This section determines the strain along [110] under uniaxial stress that brings the band gap of C (diamond) to 5.28 eV within 0.01 eV. The calculations use HSE06 in Quantum ESPRESSO. The crystal structures used here come from an earlier relaxation with r2SCAN. The calculations cover only the settings -2.4, -1.6, -0.8 and 0 %.

We begin at 0 % and obtain 5.34 eV.

With the first run at the outermost setting and its value too high, all remaining settings lie on a single side. The calculation therefore continues with −1.6 %, which yields 5.22 eV.

A straight line through the two latest runs meets the target near −0.80 %. The closest setting on offer is −0.8 %. It returns 5.28 eV.

The result is close enough to the target of 5.28 eV, so no further run is needed.